BaPb3 (R-3m): mean nearest-neighbour distance as a function of biaxial strain in the (0001) plane

The aim was to find the biaxial strain in the (0001) plane at which the mean nearest-neighbour distance of BaPb3 (R-3m) reached 3.3607 Å, within 0.0009 Å. This was determined by calculations with PBEsol in Quantum ESPRESSO 7.5. No settings other than -1.6, -0.8, 0, +0.8 and +1.6 % could be used for the runs.

The initial setting was +0.8 %, for which 3.3677 Å was obtained. The current value was too high, and because stretching a crystal usually moves its atoms apart, the search turned to the side this implied. At 0 % the result was 3.3624 Å. The last step had gone in the right direction but not far enough, so the next run was made further on, at -0.8 %. It gave 3.3578 Å. The search therefore found no suitable setting. Of the two neighbouring settings -0.8 % and 0 %, whose results lay on either side of the target of 3.3607 Å, 0 % was closer, with 3.3624 Å. Linear interpolation gave an estimate of about -0.30 %.